# Locating the pressure at which CuGe4Te2Se3 (I4mm) attains a given volume per atom

At what pressure does the volume per atom of CuGe4Te2Se3 (I4mm) reach 22.782 Å³, within 0.080 Å³? We answer this with r2SCAN calculations in VASP. Runs are limited to 0, 1, 2, 3 and 4 GPa, and no intermediate settings are available.

At 0 GPa, the starting point, the result is 23.241 Å³. Physically, pressure lowers the volume per atom. As the value so far is too high, the next run was made with 2 GPa, which yields 22.340 Å³.

From the last two runs, a linear estimate puts the target at roughly 1.0 GPa. The run at 1 GPa, the nearest available setting, gives 22.769 Å³. This agrees with the target of 22.782 Å³ within the tolerance, and the search ends after three runs.